# Reaching a target mean nearest-neighbour distance in YAlO3 (R32) by varying the biaxial strain in the (0001) plane

Which biaxial strain in the (0001) plane gives YAlO3 (R32) a mean nearest-neighbour distance of 1.995 Å, within 0.002 Å? We find out by calculation with PBEsol in GPAW. Only the settings -2, -1, 0, +1 and +2 % are open to us.

First run: at 0 %, the result is 2.010 Å. So far the value is too high. We know that stretching a crystal usually moves its atoms apart. The search therefore moves to −2 %. The result is 1.994 Å. This meets the target within the tolerance. The search took two runs. Exactly 1.995 Å would correspond to about −1.87 %, interpolated between the runs.